The biaxial strain in its plane required for a set mean nearest-neighbour distance in SnO (single layer)

We seek the biaxial strain in its plane at which SnO (single layer) has a mean nearest-neighbour distance of 2.261 Å, to within 0.002 Å. The mean nearest-neighbour distance is calculated with PBE using VASP. Consider only -2, -1, 0, +1 and +2 %, since runs at any other setting are not possible here.

Start with 0 %. The result is 2.257 Å. With the value too low, the next setting is chosen on the side indicated by the fact that stretching a crystal usually moves its atoms apart. This is +1 %, and the result is 2.267 Å. The search ends without a setting that meets the target 2.261 Å. The results for the neighbouring settings 0 % and +1 % bracket it, yet both lie outside the tolerance. Setting 0 % comes closest, with 2.257 Å. By linear interpolation, the target would be reached at about +0.4 %.